Consider 8 crystals of space group C2/c. Using SevenNet-l3i5 in SevenNet 0.13.0, we calculate the formation energy candidate by candidate until one reaches -0.767 eV/atom within 0.080 eV/atom. Earlier calculations give the mean nearest-neighbour distance of each candidate, as listed in the table below.

| candidate | mean nearest-neighbour distance (Å) |
|---|---|
| Hf2N2O | 2.0896 |
| Li2ZrO3 | 2.1063 |
| LuScSi2O7 | 1.7336 |
| Sr3Si2P4 | 2.5200 |
| Sr3Si2As4 | 2.6344 |
| GaAuO3 | 2.0111 |
| Sr3Si2Sb4 | 2.7951 |
| Zr2HfN3 | 2.2658 |

Among crystals of space group C2/c, earlier results show that a larger mean nearest-neighbour distance mostly goes with a higher formation energy. This trend helps us decide which candidate to try next.

Beginning with Sr3Si2Sb4, we find -0.591 eV/atom.

Since the result is too high, we choose Sr3Si2As4, whose mean nearest-neighbour distance of 2.6344 Å is smaller. The calculation gives -0.837 eV/atom.

This is the crystal we were looking for, and it took two runs to find it.